# Search among crystals that contain nickel for a given maximum zone-centre phonon frequency without LO shift

The task is to find, among 14 crystals that contain nickel, one with a maximum zone-centre phonon frequency without LO shift of 721 cm⁻¹ within 8 cm⁻¹. Candidates are calculated one by one with PET-OMat-S in UPET. The mean nearest-neighbour distance of each candidate is known from earlier calculations and is listed below.

```
candidate   structure  mean nearest-neighbour distance (Å)
Ni3PtGe4       P4/mmm                                2.598
MnFeNi9Pt        P4mm                                2.503
Al6NiCu         P-6m2                                2.485
In3Ni2          P-3m1                                2.642
Co2NiIr          P3m1                                2.493
Fe2NiPt          P2/m                                2.598
NiAuSnBi         P3m1                                2.676
InNi2BiSb2        R3m                                2.703
CoNiB2           Amm2                                1.945
NiPd2RuSi2       P3m1                                2.475
Ti2NiW         P4/mmm                                2.677
TaNiSi4          R-3m                                2.372
Ni4Si3Ge           Pm                                2.305
MnFeCo3Ni3      P-4m2                                2.476
```

For crystals that contain nickel, earlier results link a larger mean nearest-neighbour distance to a lower maximum zone-centre phonon frequency without LO shift in most cases. The choice of the next candidate follows this trend.

The calculation for Co2NiIr comes first and yields 288 cm⁻¹. Too low, so the search moves to a smaller mean nearest-neighbour distance. The choice is CoNiB2, with 1.945 Å, which gives 723 cm⁻¹. The result lies within the tolerance, so this crystal is the one sought. The search took two runs.